**Finding the strain along [0001] under uniaxial stress that gives BN (wurtzite) a chosen volume per atom**

For BN (wurtzite), a volume per atom of 6.02 Å³ is targeted, with a tolerance of 0.01 Å³. The strain along [0001] under uniaxial stress is varied, and each setting is calculated with PET-MAD-S 1.6 in UPET. Only the settings 0, +1.2, +2.4 and +3.6 % are accessible in the calculations.

The initial setting is +3.6 %. It gives 6.09 Å³.

The value obtained so far was too high. It is known that stretching a crystal usually gives it more volume. The next run therefore used +2.4 %, on the side this points to. It gave 6.02 Å³. This value is within the tolerance. The search ends after two runs.